We want the minimum direct gap of BN (P6_3/mmc) to come to 2.7 eV, within 0.1 eV, and ask which pressure achieves this. The answer comes from GFN1-xTB calculations in tblite 0.8.0. Only the settings 0, 1.5, 3 and 6 GPa are open to calculation, and no values in between can be tried.

Starting at 0 GPa, we find 3.3 eV. Starting at an end of the range gave a value that was too high. That leaves a single direction to search in, and the next choice is 3 GPa. It yields 2.7 eV. This meets the tolerance, and no further runs are needed.